Finding the biaxial strain in the (010) plane that gives FeAs (Pnma) a chosen strain normal to the plane

The aim is to find the biaxial strain in the (010) plane that gives FeAs (Pnma) a strain normal to the plane of -2.7 %, to within 0.3 %. Runs with MACE-MPA-0 in MACE settle the question. Runs are available only at the following settings: -2.4, -1.2, +1.2 and +2.4 %.

Starting at +1.2 %, the calculation gives -1.3 %. So far the result is too high. It is known that a crystal that is stretched in a plane usually gets thinner across it, which points the search toward +2.4 %. That run gives -2.5 %. That falls within the tolerance, which completes the search in two runs.